The search covers 12 films that contain mercury and stops at one whose band gap is 0.841 eV, within 0.060 eV. Calculations use PBEsol in the unnamed code, one candidate per run. Earlier calculations give the mean nearest-neighbour distance of each candidate, listed below.

| candidate | crystal structure | film | mean nearest-neighbour distance (Å) |
|---|---|---|---|
| HgTe(110) | zinc blende | 9.3 Å | 2.7589 |
| KHgAs(11-20) | P6_3/mmc | 6.8 Å | 2.7939 |
| Zn2CdHg2Te5(010) | Imm2 | 8.9 Å | 2.6793 |
| Y4InAgHg2(11-20) | R-3m | 10.3 Å | 3.0801 |
| ZnHg4Te4Se(11-20) | R3m | 6.7 Å | 2.6719 |
| Zn2CdHgS4(11-20) | P3m1 | 9.8 Å | 2.3380 |
| Zn2CdHg3Se3S3(10-10) | P31m | 12.4 Å | 2.4069 |
| Zn4HgTe2Se3(11-20) | R3m | 4.2 Å | 2.4474 |
| Cd3HgGe4N8(010) | – | 14 Å, Hg at the surface | 1.9283 |
| HgZnTe2(110) | I-42d | 13.4 Å | 2.6471 |
| Th4AgHg(101) | – | 9 Å, Hg at the surface | 3.0684 |
| Zn3Hg2S5(11-20) | R3m | 7.8 Å | 2.3256 |

In films that contain mercury, the band gap is mostly smaller when the mean nearest-neighbour distance is larger, as earlier results show. The search uses this trend to pick candidates.

The search starts with Th4AgHg(101), which gives 0.000 eV.

The result is too low, so the next candidate has a smaller mean nearest-neighbour distance: HgZnTe2(110), with 2.6471 Å. It gives 0.872 eV.

With this value inside the tolerance, the crystal is the one sought, and the workflow finishes after two runs.